We ask what biaxial strain in the (110) plane brings the in-plane stress of ZnCu2SiTe4 (I-42m) to 2.5 GPa, allowing a deviation of 0.3 GPa. The answer is sought through calculations with PET-OMat-S in UPET. At our disposal are runs at the settings -3, -1.5, +1.5 and +3 % and at no others, and it is within this set that the answer has to be found.

The first run, at -3 %, gives -2.9 GPa. It is known that more stretching needs more tensile stress. With the current value too low, this fixes the side on which the search must continue, and the run with -1.5 % returned -1.4 GPa. On a linear estimate based on the last two runs the target lies at roughly +2.4 %. Of the settings available, +3 % comes closest, and there the result is 2.7 GPa. The value is within the tolerance, so the search stops at this point.